**Searching crystals of space group P-43m for a chosen longitudinal speed of sound**

The goal is a crystal with a longitudinal speed of sound of 3.729 km/s, within 0.300 km/s, from a pool of 15 crystals of space group P-43m. Calculations with r2SCAN, run in VASP, check the candidates one by one. Each candidate's mean nearest-neighbour distance has been calculated before. The values are as follows.

| candidate | mean nearest-neighbour distance (Å) |
|---|---|
| Si4Ge3Sn | 2.44 |
| B4PN3 | 1.67 |
| In4SbP3 | 2.61 |
| Mg4Se3S | 2.51 |
| Mg4TeSe3 | 2.61 |
| In4Sb3P | 2.70 |
| SiGe3C4 | 1.93 |
| Ga4PN3 | 2.04 |
| Cd4Se3S | 2.60 |
| GaAl3N4 | 1.90 |
| Si3GeC4 | 1.90 |
| Si5Sn3 | 2.47 |
| Nb4Co4Si3Ge | 2.42 |
| Cd3PbTe4 | 2.89 |
| CdHg3Te4 | 2.84 |

Within crystals of space group P-43m, earlier results link a larger mean nearest-neighbour distance to a lower longitudinal speed of sound in most cases. That link steers the choice.

The first candidate is Nb4Co4Si3Ge, with a longitudinal speed of sound of 7.088 km/s. Since the result is too high, the search turns to CdHg3Te4, whose mean nearest-neighbour distance is larger at 2.84 Å. Its result is 2.839 km/s. A linear estimate from the last two results points to a mean nearest-neighbour distance near 2.75 Å. The closest remaining candidate is In4Sb3P, with 2.70 Å, and its result is 3.882 km/s. This time the value, 3.882 km/s for In4Sb3P, lies within tolerance, so the search stops after three runs.